The aim here is to identify, among 11 crystals with the half-Heusler structure, a crystal whose density equals 4.72 g/cm³ within 0.20 g/cm³. Candidates are calculated one after another with AM05 in SIESTA 5.4.2. Known values of the mean atomic mass for all candidates are collected in the table below.

```json
[
  {"candidate": "LuNiSb", "mean atomic mass (u)": 118},
  {"candidate": "LiZnSb", "mean atomic mass (u)": 65},
  {"candidate": "TaNiSi", "mean atomic mass (u)": 89},
  {"candidate": "ScNiSb", "mean atomic mass (u)": 75},
  {"candidate": "TiNiGe", "mean atomic mass (u)": 60},
  {"candidate": "ZrPtGe", "mean atomic mass (u)": 120},
  {"candidate": "VCoSi", "mean atomic mass (u)": 46},
  {"candidate": "LiAlSi", "mean atomic mass (u)": 21},
  {"candidate": "LiZnAs", "mean atomic mass (u)": 49},
  {"candidate": "TiPtGe", "mean atomic mass (u)": 105},
  {"candidate": "HfPtGe", "mean atomic mass (u)": 149}
]
```

In earlier results for crystals with the half-Heusler structure, the mean atomic mass and the density mostly rise together, those with a higher mean atomic mass having a higher density. This serves as a guide to the choice.

1. The search begins with HfPtGe, whose density is calculated to be 12.99 g/cm³.
2. Being too high, this value points to a crystal with a lower mean atomic mass. LiZnAs, with 49 u, is calculated next and gives 4.69 g/cm³.

After two runs, LiZnAs is found to meet the target, with 4.69 g/cm³.